Search across 12 films that contain indium. Target surface energy: 1.91 J/m² ± 0.08 J/m². Each candidate is run with PBEsol in VASP.

Mean nearest-neighbour distance of the candidates, from earlier calculations:

```
candidate,crystal structure,film,mean nearest-neighbour distance (Å)
InAlN2(110),I-42d,5.0 Å,1.889
AlIn2Sb2N(11-20),P3m1,8.3 Å,2.345
Sc4InN5(100),C2/m,18.4 Å,2.146
NaInTeSe(100),C2/m,4.0 Å,2.788
NbInNi2(110),P4/mmm,6.6 Å,2.541
Al5InAs3P3(010),Cm,6.0 Å,2.391
Ga2InN3(10-10),P-3m1,8.0 Å,1.965
InCuO2(11-20),R-3m,6.6 Å,1.894
In2Cd(001),C2/m,15.2 Å,3.115
InAlSb2(11-20),R3m,11.2 Å,2.699
ScAl2InN4(110),Imma,4.3 Å,2.064
AlInBSb3(010),Cm,4.2 Å,2.384
```

For films that contain indium, a larger mean nearest-neighbour distance has mostly gone with a lower surface energy in earlier results. That trend steers the selection.

NbInNi2(110) is run first and gives 1.48 J/m².

The result is below target, so AlInBSb3(010), with a smaller mean nearest-neighbour distance of 2.384 Å, is next. It gives 0.47 J/m².

AlInBSb3(010) goes the wrong way. Mean nearest-neighbour distance alone does not decide the outcome. Result too low. Next candidate InAlN2(110), mean nearest-neighbour distance 1.889 Å, smaller than before. Result 1.96 J/m².

This crystal meets the target within tolerance. The search stops here.